One candidate at a time, PET-MAD-S 1.6+D3(BJ) calculations in UPET 0.3.1 give the density of 15 crystals of four elements, with the aim of reaching 6.63 g/cm³ within 0.20 g/cm³.

The table below gives the known mean atomic mass of each candidate.

```
candidate           mean atomic mass (u)
LuY2Ni3Sb3 (P3m1)                   99.3
ZrHf2TiO8 (I-4)                     52.0
Ga3In5Se6S2 (P3m1)                  82.6
ScBi2SbTe6 (R3m)                   135.0
Sc2Al2InN5 (R-3m)                   32.9
W2Mo2Se7S (P3m1)                    95.4
In2CuAgSe4 (Aem2)                   89.6
TiSi4GeN8 (F-43m)                   24.6
K5AuSbP (P6_3mc)                    68.1
Zn3Cd2Te4Se (R3m)                  101.0
Ti2SnPbO6 (I4mm)                    51.8
Si4GePbN8 (F-43m)                   36.0
GaB5P2N4 (Amm2)                     20.1
K4AgAuP2 (C2/m)                     65.4
H2C11OF4 (P-1)                      12.6
```

For crystals of four elements, earlier results indicate that the mean atomic mass and the density tend to rise together: a higher mean atomic mass mostly means a higher density. The choice of candidates follows this.

Starting with K4AgAuP2, the calculation gives 4.04 g/cm³.

This is too low, so a crystal with a higher mean atomic mass is next: Zn3Cd2Te4Se, whose mean atomic mass is 101.0 u. It gives 5.73 g/cm³.

The result is too low. Turning to a higher mean atomic mass, the next candidate is ScBi2SbTe6 (135.0 u), which gives 6.79 g/cm³.

With this, the search has found the crystal it was looking for after three runs.